Task: find the pressure that gave Al2B3P2N3 (Cm) a lattice parameter c of 7.373 Å, to within 0.008 Å. The calculations were done with r2SCAN in the unnamed plane-wave code. Only 0, 5, 10, 15 and 20 GPa were open to calculation, so the answer had to be chosen from among these values.

A first run was made at 0 GPa. It gave 7.540 Å. Given a value that was too high, and given that pressure usually shortens the lattice parameters, the search moved to 10 GPa. The calculation returned 7.438 Å. From the last two runs, a linear estimate put the target at about 16.4 GPa. The nearest setting we could use was 15 GPa. It gave 7.395 Å. Since the last step had not gone far enough, we continued to 20 GPa, which gave 7.355 Å. The runs for 15 GPa and 20 GPa, neighbours among the available settings, lay on either side of 7.373 Å. Both were outside the tolerance, so no setting was found. The nearer result was 7.355 Å for 20 GPa. Along a straight line between the two results, the target would have been reached at about 17.7 GPa.